Which of the films that contain iron reaches a given surface energy

The runs below search 11 films that contain iron for one whose surface energy is 2.557 J/m², allowing 0.050 J/m² either way. Each run covers one candidate and uses PBEsol in GPAW.

The following table collects the mean nearest-neighbour distance of the candidates, as found in earlier calculations.

\begin{tabular}{lrrr}
\hline
candidate & crystal structure & film & mean nearest-neighbour distance (Å) \\
\hline
MnAlFe2(110) & Heusler & 7.9 Å & 2.39 \\
FeGe(10-10) & P6/mmm & 14.1 Å & 2.42 \\
FeNiB(110) & Fmmm & 5.3 Å & 2.04 \\
FeNiB2(010) & P2\_1/m & 4.5 Å & 1.93 \\
Fe3Si(110) & Fm-3m & 3.9 Å & 2.38 \\
FeSe(10-10) & NiAs type & 12.9 Å & 2.45 \\
AlFeCoNi(110) & P4mm & 8.1 Å & 2.39 \\
FeNi(110) & P4/mmm & 5.2 Å & 2.45 \\
FeRu2Sn(110) & Heusler & 8.7 Å & 2.57 \\
FeSi(001) & P2\_13 & 8.8 Å & 2.29 \\
Fe2NiPt(110) & Pmmm & 6.4 Å & 2.49 \\
\hline
\end{tabular}

Within films that contain iron, previous results show an opposite trend between the two properties: as the mean nearest-neighbour distance increases, the surface energy mostly decreases. The next candidate is chosen with this in mind.

FeRu2Sn(110) is calculated first, with a result of 2.055 J/m².

The last result is too low, so a crystal with a smaller mean nearest-neighbour distance is next: FeGe(10-10), whose mean nearest-neighbour distance is 2.42 Å. It gives 1.800 J/m².

Against the rule of thumb, the result moved away from the target with FeGe(10-10). The mean nearest-neighbour distance does not account for everything, so the search goes on. To bring the result up, the search picks a crystal with a smaller mean nearest-neighbour distance: FeSi(001) (2.29 Å). It gives 2.533 J/m².

It matches the target of 2.557 J/m², so the search ends here.